A series of PBEsol calculations with VASP was used to identify the strain along [010] under uniaxial stress at which the mean nearest-neighbour distance of SrHf5 (P2/m) comes to 3.0483 Å, within 0.0008 Å. Calculations are available only at the following settings: 0, +0.75, +1.5 and +2.25 %.

An initial calculation at +2.25 % yields 3.0500 Å.

Because stretching a crystal usually moves its atoms apart, a value that is too high indicates on which side the target lies. The next run was therefore made at +1.5 % and yielded 3.0459 Å. Although the target of 3.0483 Å is bracketed by the results at the adjacent settings +1.5 % and +2.25 %, neither result lies within the tolerance. Of the two, +2.25 % comes closest, giving 3.0500 Å. Interpolating linearly between them places the target near +1.94 %.